Determination of the pressure that gives TaNbVN3 (P3m1) a prescribed volume per atom

Calculations with PBEsol in VASP are used to find the pressure at which the volume per atom of TaNbVN3 (P3m1) comes to 9.79 Å³, allowing a deviation of 0.01 Å³. Calculations can be performed only at the following settings: 0, 2, 4, 6 and 8 GPa.

The search begins at 6 GPa, where the value obtained is 9.64 Å³. The value obtained so far is too low. Since pressure lowers the volume per atom, the next run is made at 4 GPa, which gives 9.69 Å³. A straight line through the last two runs reaches the target at about 0.0 GPa. The nearest available setting is 0 GPa, which gives 9.80 Å³. This value lies within the tolerance, so no further runs are needed.